The aim is to find the pressure at which the volume per atom of LaNbSe4 (P-4m2) reaches 25.3 Å³, within 0.1 Å³. This is determined by calculations with PET-MAD-S 1.6 in UPET. The set of admissible settings is restricted to 0, 1.5, 3 and 4.5 GPa.

An initial calculation at 0 GPa yields 26.0 Å³. The present value is too high. As pressure lowers the volume per atom, the appropriate next setting is 3 GPa. The calculation at this setting gives 24.9 Å³.

On a linear estimate from the last two runs, the target lies near 1.9 GPa. The closest setting available is 1.5 GPa, and the result there is 25.4 Å³. This result is within the tolerance, and the search ends after three runs.